Locating the biaxial strain in the (010) plane at which GeSnSb2Te5 (Cm) attains a prescribed density

For GeSnSb2Te5 (Cm), the aim is to find the biaxial strain in the (010) plane at which the density comes to 6.43 g/cm³ within 0.03 g/cm³. Calculations with PBEsol, carried out in the unnamed code, settle the matter. Runs are possible at no settings other than -1, 0, +1 and +2 %, so the question can be answered only to within the spacing of this set.

A first calculation at +1 % yields 6.25 g/cm³. It is known that stretching a crystal usually lowers its density. With the current value too low, this fixes the side on which the search must continue, and the run with −1 % returned 6.50 g/cm³. A straight line through the last two runs reaches the target at about −0.4 %. The nearest available setting is 0 %, which gives 6.37 g/cm³. No available setting gives a result within the tolerance. The target 6.43 g/cm³ falls between the results for the neighbouring settings −1 % and 0 %, yet both remain too far from it. Of these, 0 % comes closest, at 6.37 g/cm³. Interpolating linearly between them, the target would be reached near −0.5 %.